The effective hole mass of BaTi2O5 (C2) should come to 2.85 mₑ, within 0.04 mₑ. Calculations in VASP 6.6.1 with r2SCAN show at which biaxial strain in the (100) plane this happens. The crystal structures come from an earlier relaxation with PBEsol. Runs are possible only at -3.6, -2.4, -1.2 and 0 %.

The first run, at -3.6 %, gives 2.11 mₑ. The first run uses the setting at one end of the range and gives a value that is too low. Only settings on one side remain, so -1.2 % comes next. It gives 2.58 mₑ. A straight line through the last two results puts the target at roughly +0.2 %. At 0 %, the nearest setting available, the value is 2.84 mₑ. This lies within the tolerance, so the search ends after three runs.